Using VASP with PBE, we change the biaxial strain in the (001) plane for MgTi2O5 (Cmcm) until its volume per atom lies within 0.01 Å³ of 11.72 Å³. No setting other than 0, +0.5, +1 and +1.5 % can be run.

Starting point: 0 %, giving 11.65 Å³. So far the result is too low, and stretching a crystal usually gives it more volume. The search therefore moves to +0.5 % and obtains 11.72 Å³. The result is close enough to 11.72 Å³, and the search ends here.